# Setting the mean nearest-neighbour distance of VW3 (Cmmm) by adjusting the biaxial strain in the (010) plane

Using r2SCAN+SOC in the unnamed plane-wave code, we look for the biaxial strain in the (010) plane that brings the mean nearest-neighbour distance of VW3 (Cmmm) to 2.6774 Å, within 0.0020 Å. We can run calculations at 0, +0.8, +1.6 and +2.4 % and at no other settings.

A first calculation at 0 % yields 2.6627 Å.

The current value is too low. It is known that stretching a crystal usually moves its atoms apart, so +0.8 % is the sensible next step. The run at +0.8 % gives 2.6788 Å.

That is within the tolerance, and the search is complete.